### Search among crystals of three elements for a target maximum zone-centre phonon frequency without LO shift

Among 11 crystals of three elements, I searched for one with a maximum zone-centre phonon frequency without LO shift within 20.00 cm⁻¹ of 231.94 cm⁻¹, calculating the candidates one at a time with PBEsol in GPAW 26.7.0.

For each candidate, the volume per atom is already known from earlier calculations. I collect these values in the following table.

| candidate | structure | volume per atom (Å³) |
|---|---|---|
| Na6PN | P-6m2 | 19.887 |
| Rb2TiCl6 | Fm-3m | 26.700 |
| TiTaAl2 | P4/mmm | 16.006 |
| NbRuSb | half-Heusler | 19.048 |
| BaMgSe2 | R-3m | 27.207 |
| CaSiGe | R3m | 22.759 |
| Na2BrCl | P4/mmm | 24.013 |
| LiBeAs | P4/nmm | 14.312 |
| TaAlCo2 | P4/mmm | 12.544 |
| BSbO4 | I-4 | 13.139 |
| ZrTiC2 | R-3m | 11.314 |

For crystals of three elements, earlier results indicate that a larger volume per atom mostly goes with a smaller value of maximum zone-centre phonon frequency without LO shift, and I chose the candidates with this in mind.

For the first candidate, ZrTiC2, the maximum zone-centre phonon frequency without LO shift is 688.62 cm⁻¹. The result lies above the target, so the next candidate was CaSiGe, with a larger volume per atom of 22.759 Å³. Its result is 329.74 cm⁻¹. A straight line through the last two results puts the target at a volume per atom of about 25.878 Å³. Of the remaining candidates, Rb2TiCl6 comes nearest, at 26.700 Å³. It gives 331.81 cm⁻¹. Here the result for Rb2TiCl6 went against the rule of thumb, away from the target. Since the volume per atom does not settle it, the search continues. Since the result is too high, the next candidate has a larger volume per atom. I chose BaMgSe2 (27.207 Å³), which gives 234.62 cm⁻¹. So this is the crystal that the search was meant to find, reached after four runs.